The task was to identify which of 9 films with (110) faces has a work function of 3.26 eV within 0.08 eV. The work function was computed successively for individual candidates with revPBE in SIESTA. The mean nearest-neighbour distance of each candidate, known from earlier calculations, is listed in the following table.

| candidate | crystal structure | film | mean nearest-neighbour distance (Å) |
|---|---|---|---|
| LaMgAlAu(110) | F-43m | 10.2 Å | 2.98 |
| La3InCu6Pd2(110) | – | 7 Å, Pd at the surface | 2.78 |
| LaInCu2(110) | – | 7 Å, In at the surface | 2.84 |
| TiZn2Ni2Au(110) | P4mm | 4.2 Å | 2.49 |
| AlNi(110) | CsCl type | 8.2 Å | 2.47 |
| LiAg(110) | CsCl type | 9.0 Å | 2.76 |
| La3Sc2InCu6(110) | – | 7 Å, Sc at the surface | 2.87 |
| BP(110) | zinc blende | 4.8 Å | 1.95 |
| TiN(110) | rock salt | 7.4 Å | 2.04 |

Earlier results for films with (110) faces show that those with a larger mean nearest-neighbour distance mostly have a smaller work function. This trend was used to guide the choice among the candidates.

1. The search started with LaInCu2(110), whose work function comes out as 2.71 eV.
2. As the result falls short of the target, we turned to a crystal with a smaller mean nearest-neighbour distance, namely LiAg(110) (2.76 Å), which yields 3.21 eV.

As this value matches the target within the tolerance, the search ends with this crystal, after two runs in total.